# Crystals of space group P2 screened for a given band gap

Among 13 crystals of space group P2, one with a band gap of 3.685 eV, within 0.200 eV, was sought. Each candidate was calculated in turn with PBE in Quantum ESPRESSO 7.5. Earlier calculations had already given the formation energy of every candidate. These values are listed below.

| candidate | formation energy (eV/atom) |
|---|---|
| ZrHfGe2Se8 | -0.61 |
| ZrHfGe2O8 | -2.41 |
| ZrHfSi2O8 | -2.87 |
| HfTiMo2O8 | -2.44 |
| TiSiO4 | -2.90 |
| ZrSiGeO6 | -2.52 |
| LaYTa2O8 | -3.24 |
| Ba2ZnHgO4 | -1.73 |
| Hf2TiMoSi8 | -0.48 |
| HfTi2VS8 | -1.08 |
| Hf2SiSnO8 | -2.74 |
| ZrHfGe2S8 | -0.75 |
| ZrMoSi4 | -0.48 |

Among crystals of space group P2, earlier results had shown that the band gap was mostly smaller where the formation energy was higher. The candidates were picked with this in mind.

For TiSiO4, the first candidate, the band gap came out as 3.893 eV. Too high, so the search moved to a higher formation energy, choosing Hf2SiSnO8 at -2.74 eV/atom. It gave 3.651 eV. This was the crystal that was sought, and the search stopped after two runs.